Finding a crystal with a chosen work function among films that contain silicon

We want a crystal with a work function of 4.86 eV, give or take 0.03 eV, from a set of 14 films that contain silicon. Each candidate gets its own PBEsol calculation in VASP. Here is the mean nearest-neighbour distance of each candidate, from earlier calculations.

| candidate | crystal structure | film | mean nearest-neighbour distance (Å) |
|---|---|---|---|
| CoNiSi4(100) | C2/m | 6.2 Å | 2.27 |
| VBeOs4Si2(110) | – | 8 Å, V at the surface | 2.46 |
| NiRuSi4(101) | P4/mmm | 12.7 Å | 2.31 |
| Si9C(100) | Imm2 | 7.3 Å | 2.14 |
| Si2C3(001) | C2/m | 4.2 Å | 1.65 |
| TiNiSi4(11-20) | R-3m | 5.5 Å | 2.32 |
| ZrHfSi2(110) | P4/mmm | 5.3 Å | 2.69 |
| ZrTiNiSi3(010) | Amm2 | 7.4 Å | 2.40 |
| NiSi(001) | – | 11 Å, Ni at the surface | 2.26 |
| CoNi2Si6(100) | Immm | 5.7 Å | 2.30 |
| MoSi2(001) | I4/mmm | 7.8 Å | 2.52 |
| Zr3AlSi2(110) | – | 10 Å, Al at the surface | 2.70 |
| Si3GeC2(100) | I-4m2 | 4.9 Å | 1.95 |
| IrSi(001) | Pnma | 6.3 Å | 2.37 |

The choice is guided by earlier results for films that contain silicon. There, crystals with a larger mean nearest-neighbour distance mostly had a smaller work function. For MoSi2(001), the first candidate, the calculation gives 4.50 eV. The value falls short, so we pick Si9C(100), with a smaller mean nearest-neighbour distance of 2.14 Å. Its result is 4.88 eV. This is the one. No further candidates are needed.